Which of 11 crystals that contain scandium has a formation energy of -3.12 eV/atom, within 0.09 eV/atom? Candidates were calculated one at a time with MACE-MPA-0 in MACE 0.3.16. The table below lists the mean nearest-neighbour distance of each candidate, taken from earlier calculations.

\begin{tabular}{lr}
\hline
candidate & mean nearest-neighbour distance (Å) \\
\hline
ScGaIn6O12 (R3) & 2.100 \\
Sc2O3 (Fdd2) & 2.076 \\
ScInSe3 (P6\_3/mmc) & 2.687 \\
Sc3InO6 (Pc) & 2.094 \\
YScTi2O6 (P3m1) & 2.166 \\
Sc3AlGaN5 (Cm) & 2.142 \\
Na2ScInO4 (P-3m1) & 2.149 \\
ScInSeS2 (P2/m) & 2.596 \\
ScN (NiAs type) & 2.254 \\
LaScAl2O6 (P4/mmm) & 1.999 \\
YScAl2N4 (Pmmm) & 2.187 \\
\hline
\end{tabular}

Among crystals that contain scandium, earlier results had shown that the formation energy was mostly higher where the mean nearest-neighbour distance was larger. The candidates were picked with this in mind.

YScAl2N4 came first and gave a formation energy of -1.22 eV/atom. Since the value exceeded the target, LaScAl2O6, with its smaller mean nearest-neighbour distance of 1.999 Å, was taken next, giving -3.23 eV/atom. By a straight line through the last two points, the target lay at a mean nearest-neighbour distance of about 2.009 Å. Among the remaining candidates Sc2O3 was nearest (2.076 Å) and gave -3.55 eV/atom. Against the rule of thumb, Sc2O3 took the result further from the target. The mean nearest-neighbour distance was clearly not the only factor, and the search continued. Since the value fell short of the target, YScTi2O6, with its larger mean nearest-neighbour distance of 2.166 Å, was taken next, giving -3.14 eV/atom. This one fell within the tolerance and was taken as the result of the search for -3.12 eV/atom.